### Which strain along [100] under uniaxial stress gives the target uniaxial stress in SiO2 (Ima2)

Aim: find the strain along [100] under uniaxial stress at which SiO2 (Ima2) has a uniaxial stress of -0.095 GPa, within 0.030 GPa. Method: PBEsol, run in VASP 6.6.1. No setting other than -2, -1, +1 and +2 % can be run.

First run at +1 %: the result is 0.218 GPa. So far the result is too high. It is known that more stretching needs more tensile stress. The search therefore moves to -2 %, which gives -0.187 GPa.

The last two runs, joined by a straight line, point to about -1.3 %. The run is made at -1 %, the nearest setting, and gives -0.077 GPa. This is close enough, and the search ends.